## Adjusting the biaxial strain in the (001) plane to reach a set density in PdPt2IrSi4 (Pm)

The biaxial strain in the (001) plane at which the density of PdPt2IrSi4 (Pm) attains 10.80 g/cm³, within 0.01 g/cm³, was located by means of SevenNet-0 calculations in SevenNet 0.13.0. Runs are available at -1, 0, +1 and +2 % and at no other settings.

The search started at 0 %, where the value obtained was 10.98 g/cm³.

The next setting, +2 %, was selected on physical grounds: the value so far was too high, and stretching a crystal usually lowers its density. This run gave 10.80 g/cm³.

With this value inside the tolerance, the search was concluded.